Which of 12 films that contain cobalt has a net spin moment per atom of 1.02 μB, within 0.05 μB? We calculate the net spin moment per atom with rVV10 in VASP, one candidate at a time. The crystal structures were relaxed beforehand with PBEsol, a different method from the one used for these calculations. Earlier calculations give the density of states near the Fermi level for every candidate, as shown in the following table.

\begin{tabular}{lrrr}
\hline
candidate & crystal structure & film & DOS within 0.2 eV of the Fermi level (states/eV per atom) \\
\hline
ThCo2Si2(100) & I4/mmm & 6.0 Å & 0.9 \\
CaCo2As2(101) & – & 11 Å, As at the surface & 0.7 \\
Ti2CoO3(11-20) & – & 8 Å, Co at the surface & 0.4 \\
CoNi2(0001) & P-3m1 & 12.0 Å & 1.3 \\
Co4AgPd(110) & – & 7 Å, Ag at the surface & 0.9 \\
Co4CuPd(110) & – & 7 Å, Cu at the surface & 0.9 \\
Co2Pd(110) & – & 7 Å, Pd at the surface & 1.1 \\
AlCo2Cu2(110) & Imm2 & 6.2 Å & 0.8 \\
Ca3Co6Sb2As4(101) & – & 11 Å, Sb at the surface & 0.8 \\
Co4PdIr(110) & – & 7 Å, Ir at the surface & 1.3 \\
Cr6Co(111) & – & 11 Å, Co at the surface & 0.9 \\
Ca3Co6As4P2(101) & – & 11 Å, P at the surface & 0.6 \\
\hline
\end{tabular}

In earlier results for films that contain cobalt, the density of states near the Fermi level and the net spin moment per atom mostly rise together, so a higher density of states near the Fermi level points to a larger net spin moment per atom. This guides the choice.

1. A first calculation for ThCo2Si2(100) gives 0.00 μB.
2. That is too low. Moving to a higher density of states near the Fermi level, we take CoNi2(0001), whose density of states near the Fermi level is 1.3 states/eV per atom. Its result is 0.99 μB.

Since this is close enough to 1.02 μB, we have found the crystal and stop here after two runs.